**Finding the biaxial strain in the (001) plane that gives SiGe7 (P-4m2) a target mean nearest-neighbour distance**

Using Tersoff in LAMMPS, we looked for the biaxial strain in the (001) plane at which the mean nearest-neighbour distance of SiGe7 (P-4m2) equals 2.408 Å to within 0.001 Å. Only the settings -2.4, -1.6, -0.8 and 0 % are available for runs, so the search is limited to these.

Starting from 0 %, the result is 2.432 Å. Our current value is too high. Physics points the way here: stretching a crystal usually moves its atoms apart. Following that, we moved to -1.6 % and obtained 2.416 Å. A straight line through the last two runs reaches the target at about -2.40 %. The nearest available setting is -2.4 %, and it gives 2.408 Å. This lies within the tolerance of the target, so the search ends here, after three runs.